# The biaxial strain in the (010) plane at which WMo3S8 (Imm2) reaches a target band gap

Using vdW-DF-cx in SIESTA 5.4.2, we determine the biaxial strain in the (010) plane at which WMo3S8 (Imm2) attains a band gap of 0.79 eV, to within 0.01 eV. The structures come from a prior relaxation with PBE+D3(BJ). We compute this quantity only at -0.8, 0, +0.8 and +1.6 %.

Starting at 0 %, we obtain a value of 0.77 eV. This lies below the target, and one point cannot show how the value changes, so a second run follows at -0.8 %. It gives 0.79 eV. This result lies within the tolerance, and the search ends.